# On the strain along [11-20] under uniaxial stress required for a chosen uniaxial stress in MgCdTe2 (P3m1)

At which strain along [11-20] under uniaxial stress does the uniaxial stress of MgCdTe2 (P3m1) come to 0.75 GPa, within 0.10 GPa? This question is addressed by LDA calculations performed with VASP 6.6.1. No settings other than -3, -1.5, +1.5 and +3 % were included in the calculations.

At -3 %, the first run returns -1.20 GPa. The result to date is too low. It is established that more stretching needs more tensile stress, so the search continues with -1.5 %, for which a value of -0.58 GPa is obtained. A linear estimate based on the last two runs places the target near +1.7 %. The closest setting available is +1.5 %, which yields 0.55 GPa. Moving further in the same direction, to +3 %, is required, as the last step did not go far enough. The result is 1.06 GPa. No admissible setting is found: +1.5 % and +3 % are neighbouring settings whose results bracket 0.75 GPa, but neither lies within the tolerance. The nearest result, 0.55 GPa, is obtained with +1.5 %, and a straight line between the two results reaches the target at about +2.1 %.